**Screening crystals that contain molybdenum for a specified density of states near the Fermi level**

The target is a density of states near the Fermi level of 0.52 states/eV per atom, within 0.04 states/eV per atom, among 12 crystals that contain molybdenum. Calculations with LDA in VASP 6.6.1 were done for one candidate at a time. Before these calculations, the structures were relaxed using a different method, PBEsol. The mean atomic mass of each candidate is already known and is listed in the table below.

| candidate | structure | mean atomic mass (u) |
|---|---|---|
| Co2NiMo2 | I4/mmm | 73.69 |
| RuMo | WC type | 98.51 |
| Co3Mo3SiGe2 | P-6 | 70.89 |
| Sr2NiMoSe6 | Fm-3m | 80.37 |
| PtMo3 | Pm-3n | 120.73 |
| TiMoC2 | P3m1 | 41.96 |
| MoSiO5 | Amm2 | 29.15 |
| MnMoB8 | P2/m | 23.74 |
| MoSiC2 | P3m1 | 37.01 |
| TaMoSnC | Pmm2 | 101.91 |
| CoMo3 | Pm-3n | 86.70 |
| MoSi3C4 | P3m1 | 28.53 |

Among crystals that contain molybdenum, previous results show that the density of states near the Fermi level is mostly higher where the mean atomic mass is higher, so the choice was guided by the mean atomic mass.

The calculation for MoSiC2, the first candidate, gives 0.43 states/eV per atom.

The value is below the target, so the next candidate has a higher mean atomic mass. This is TiMoC2 (41.96 u), which gives 0.51 states/eV per atom.

This is close enough to 0.52 states/eV per atom to meet the tolerance, so this crystal is the one that was wanted.